Matching a target minimum optical phonon frequency within crystals of space group Imm2 that contain phosphorus

This search covered 10 crystals of space group Imm2 that contain phosphorus and sought a minimum optical phonon frequency of 54.5 cm⁻¹, within 2.0 cm⁻¹. Each candidate was calculated individually with PBE using the unnamed code.

The following table lists the candidates together with their volume per atom, taken from earlier calculations.

```
candidate  volume per atom (Å³)
TaNbAsP                  16.777
Ga3As2P                  22.703
Al2InAs2P                24.347
Al2GaP3                  20.888
In3As2P                  28.505
Al4GaP5                  20.886
Al2GaAs2P                22.624
Al3As2P                  22.578
Ga3Sb2P                  26.621
In5AsP4                  27.046
```

For crystals of space group Imm2 that contain phosphorus, earlier results indicated that the minimum optical phonon frequency was mostly lower when the volume per atom was larger. The choice of candidates followed this trend.

The search started with Ga3As2P and obtained 77.0 cm⁻¹.

The value lay above the target, and the search moved to a larger volume per atom. The candidate Ga3Sb2P, with a volume per atom of 26.621 Å³, gave 55.6 cm⁻¹.

The result met the target of 54.5 cm⁻¹ within the tolerance, and this crystal was taken as the one sought.